We ask which of 8 crystals of space group Fmmm that contain indium has a lattice parameter a of 5.954 Å, within 0.050 Å. The lattice parameter a is calculated with PET-OMat-S in UPET 0.3.1, one candidate at a time. The table below lists the mean atomic mass of each candidate, which is already known.

| candidate | mean atomic mass (u) |
|---|---|
| Sc2AlInN4 | 35.97 |
| ScAlIn2N4 | 44.70 |
| Al5GaIn2 | 54.28 |
| InTlAsI | 130.26 |
| InTlAsBr | 118.51 |
| GaInTeS | 86.05 |
| MnAlIn | 65.58 |
| InTlAsCl | 107.39 |

Within crystals of space group Fmmm that contain indium, earlier results link a higher mean atomic mass to a larger lattice parameter a in most cases, which offers a guide for the search. The search starts with InTlAsI, whose lattice parameter a is found to be 7.485 Å. Since the value is too high, we move to a crystal with a lower mean atomic mass, namely Al5GaIn2 at 54.28 u. Its result is 5.960 Å. This crystal is therefore the one being looked for, and the search stops.